The question was at which shear strain between [110] and [001] the mean nearest-neighbour distance of ZnAg (P4/mmm) reaches 2.68 Å, within 0.01 Å. We answered it with PBEsol calculations in GPAW 26.7.0. Calculations could be set up at 0, +1.5, +3 and +4.5 % and at no other settings.

The first run, at 0 %, gave 2.70 Å.

After the first run at the end of the range gave too high a value, the only settings left were on one side of it. We ran +3 % next. The result was 2.66 Å.

A straight line through the last two runs reached the target at about +1.5 %. The nearest available setting was +1.5 %, which gave 2.68 Å.

This was within the tolerance, so the search ended after three runs.